## Finding a crystal with a chosen band gap among crystals of space group P1

To find which of 9 crystals of space group P1 has a band gap of 4.439 eV within 0.100 eV, I calculated the band gap for one candidate at a time with TPSS in VASP 6.6.1. The crystal structures were relaxed beforehand with PBEsol, not with the method used for these values. The mean atomic mass of each candidate, known in advance, is listed here.

```
candidate,mean atomic mass (u)
La2YScBe4O10,34
Si3Ge5,56
HfSnSe2S2,87
Sc2GeTe2Se2,82
Mg5ZnHg2Te4S4,77
TaNbV2O10,38
AlGa2In2As5,77
ScInSiGeO7,34
ZrVTeS7,49
```

For crystals of space group P1, previous results suggest that the mean atomic mass and the band gap tend to move in opposite directions. So a candidate with a higher mean atomic mass is likely to have a smaller band gap.

The calculation for Sc2GeTe2Se2, the first candidate, gives 0.000 eV. That is too low, so the next candidate should have a lower mean atomic mass: La2YScBe4O10, with 34 u. It gives 4.427 eV. So this crystal is the one, found after two runs.